Log: film height of MgZnSn6O8 (single layer) as a function of biaxial strain in its plane

I want to find the biaxial strain in its plane at which the film height of MgZnSn6O8 (single layer) reaches 2.283 Å, within 0.010 Å, using r2SCAN calculations in VASP. The settings open to me are 0, +1, +2 and +4 %, and nothing else.

Starting at 0 %, I get 2.364 Å. My starting point was already at the end of the range, and the result there was too high. That leaves only one direction to go, so the next run was +1 %, which gave 2.338 Å.

The linear estimate from the last two runs is about +3.1 %. I used +4 %, the closest setting, and got 2.251 Å. A straight line through the last two runs reaches the target at about +2.9 %. The nearest setting available is +2 %, which gives 2.310 Å. No setting hits the target. +2 % and +4 % are neighbours, and 2.283 Å lies between their results, but neither is within tolerance. The closest is +2 % with 2.310 Å. A straight line between the two reaches 2.283 Å at about +2.9 %.